## Searching crystals that contain sulfur for a target band gap

The search is among 10 crystals that contain sulfur. The target is a band gap of 3.5 eV, within 0.1 eV. Calculations are made singly, with HSE06 in the unnamed code. The crystal structures were relaxed beforehand with PBE. This is a different method. The table below gives the known mean atomic mass of every candidate.

```
candidate,structure,mean atomic mass (u)
YCd4SbS4,P4/mmm,79
Ge4Te2SeS,P2/m,82
Hg2PbSe2S,P-3m1,133
Zn3Hg3TeSe3S2,P31m,102
HfTi2VS8,Pmmm,48
Li2GeS3,Cc,30
MgMnS2,P-4m2,36
Tl3AsSeS2,Cm,119
Sn4Te2SeS5,Cm,81
ZnCrAlS4,Imma,39
```

The choice is guided by earlier results for crystals that contain sulfur. In these, a higher mean atomic mass mostly went with a smaller band gap.

1. For Hg2PbSe2S, taken first, a band gap of 0.0 eV is found.
2. The value is too low. The next candidate, HfTi2VS8, has a lower mean atomic mass (48 u). For it, 0.0 eV is obtained.
3. The result is too low. A lower mean atomic mass is therefore sought. Li2GeS3 is chosen (30 u), and it gives 3.5 eV.

With Li2GeS3, the target is reached: 3.5 eV. The search is complete after three runs.